Target: an elastic constant C13 of 50.0 GPa, within 6.0 GPa. Candidates: 13 crystals of space group P3m1 that contain carbon. Each is calculated in turn with PET-OMat-S in UPET.

Known formation energy, taken from earlier calculations, per candidate:

```
candidate   formation energy (eV/atom)
TaV2SiC2                        -0.552
Ti2Mo2CN3                       -0.795
Si4SnPbC4                        0.290
TiV3Al2C2                       -0.595
ZrTaC                           -0.589
CaBe2CS                         -0.550
Hf2Si4Ge5C                       0.306
Si6Ge7Pb2C                       0.316
TaWC                            -0.361
HfSi3C4                         -0.110
NbSi2C3                          0.023
Ge4SnC                           0.519
Hf2TaSiC2                       -0.813
```

For crystals of space group P3m1 that contain carbon, earlier results indicate that the elastic constant C13 is mostly lower where the formation energy is higher. The search uses this to decide which candidate to try. First candidate: ZrTaC, with 87.5 GPa. The result is above the target. TaWC has a higher formation energy (-0.361 eV/atom) and is tried next. It gives 196.0 GPa. The result for TaWC moved away from the target, against the rule of thumb. So the formation energy is not all that counts. The search goes on. Since the result is above the target, the next candidate should have a higher formation energy. We pick Ge4SnC (0.519 eV/atom), which gives 39.2 GPa. Linear estimate: a formation energy of about 0.458 eV/atom. Nearest remaining candidate: Si6Ge7Pb2C, with 0.316 eV/atom. Result: 46.4 GPa. This crystal meets the target. Done.